# Screening crystals that contain selenium for a target density

This search covers 16 crystals that contain selenium. The target is a density of 2.745 g/cm³, within 0.200 g/cm³. PBEsol calculations in VASP 6.6.1 are run for one candidate at a time.

The following table gives the mean atomic mass of all candidates. These values were available before the search.

```
candidate,structure,mean atomic mass (u)
Na3BSe2S,Cc,38.54
Zn3Hg2Se4S,R3m,94.53
ZnCd3Se4,Cmmm,89.81
Cd6Te2Se3S,Cm,99.89
ZnCdHg4Te3Se3,Cm,133.32
Pb4TeSeS2,C2/m,137.44
Co3Sn2TeSe,R3m,88.68
AgSe,C2/c,93.42
Cu8Te3SeS4,Cmm2,68.65
Mn4PbTe4Se,R3m,101.63
Al2GaInSe5S,Pm,66.54
Al3GaHg2Se4,Cm,86.77
Hg3SeS2,I-4m2,124.14
Pb4SeS3,Pm-3m,125.49
Pb3TeSe2,I4/mmm,151.19
RuPbSe4,Cmmm,104.03
```

For crystals that contain selenium, earlier results link the mean atomic mass and the density. Where the mean atomic mass is higher, the density is mostly higher. This guides the selection. The first candidate is AgSe. Its density comes out as 7.283 g/cm³. Too high, so we move to a lower mean atomic mass. The candidate is Na3BSe2S, at 38.54 u. The calculation yields 2.859 g/cm³. This crystal meets the requirement. The search ends after two runs.